We want the density of Bi2SeO5 (Aem2) to be 7.25 g/cm³, within 0.01 g/cm³. The question is which biaxial strain in the (001) plane gives this. Calculations with PBE+D3(BJ) in the unnamed plane-wave code answer it. The allowed settings are -0.8, 0, +0.8 and +1.6 %. We cannot run a calculation at any other setting.

Start with -0.8 %. The calculation returns 7.51 g/cm³. The value so far is too high. We know that stretching a crystal usually lowers its density. So the next setting is +0.8 %, on the side this points to. It gives 7.33 g/cm³.

Draw a straight line through the last two results. It meets the target near +1.51 %. We run at +1.6 %, the closest setting. The result is 7.25 g/cm³. The target of 7.25 g/cm³ is reached within the tolerance. The search ends after three runs.

The next table sums up every run described above. The order is the order of the runs.

```
strain (%)  density (g/cm³)
-0.8                   7.51
0.8                    7.33
1.6                    7.25
```